## Finding a target minimum direct gap among crystals of space group F-43m

This entry follows a search among 11 crystals of space group F-43m for a minimum direct gap of 6.1 eV, to within 0.2 eV. Each candidate was calculated in turn with HSE06 in the unnamed plane-wave code. The crystal structures were relaxed beforehand with PBEsol, a different method from the one used for the values here. The candidates are listed below together with their mean atomic mass, which was already available.

\begin{tabular}{lr}
\hline
candidate & mean atomic mass (u) \\
\hline
LiAlCo4Se8 & 64.39 \\
TiGeO4 & 30.75 \\
ZrSiO4 & 30.55 \\
HfGeO4 & 52.52 \\
PtTeS & 118.25 \\
NbMnAlCo & 58.44 \\
GeSnO4 & 42.56 \\
Ga2SbAs & 84.03 \\
LiScCo4Se8 & 65.67 \\
TiMnRhGe & 69.59 \\
Ga2AsP & 61.34 \\
\hline
\end{tabular}

Earlier results for crystals of space group F-43m show that those with a higher mean atomic mass mostly have a smaller minimum direct gap. This guides the choice of the next candidate.

The first candidate is NbMnAlCo, whose minimum direct gap comes out at 1.2 eV. Too low, so we looked for a lower mean atomic mass. The choice is ZrSiO4, whose mean atomic mass is 30.55 u, and the result is 6.4 eV. A linear estimate from the last two results points to a mean atomic mass near 32.16 u. The closest remaining candidate is TiGeO4, at 30.75 u, which yields 6.2 eV. That settles it. This crystal is the one looked for, after three runs in total.